# Choosing from crystals of space group Immm that contain oxygen by density

The target is a density of 7.19 g/cm³, within 0.20 g/cm³, among 12 crystals of space group Immm that contain oxygen. Each candidate's density is calculated in turn with PBE in the unnamed plane-wave code.

For every candidate, the mean atomic mass is known in advance:

```
candidate       mean atomic mass (u)
TiSn3O8                        44.33
Hf2Pd2Se2Br2O3                 85.05
LaHfO                         111.13
SiO2                           20.03
Mg3Zn2O5                       28.37
Cs2O2                          74.45
TiRu3O8                        39.92
K2ZrO2                         40.28
Hf2B2O                         78.92
SnO2                           50.24
Hf3SiO8                        57.63
MnSiO                          33.01
```

Earlier results for crystals of space group Immm that contain oxygen show that those with a higher mean atomic mass mostly have a higher density. I used this to choose the candidates. The first candidate is Cs2O2, with a density of 4.49 g/cm³. Below the target. Hf2Pd2Se2Br2O3 has a higher mean atomic mass, 85.05 u, and gives 6.25 g/cm³. The value is too low, so a higher mean atomic mass is needed. LaHfO, at 111.13 u, gives 7.27 g/cm³. This crystal is the one being sought, so the search ends after three runs.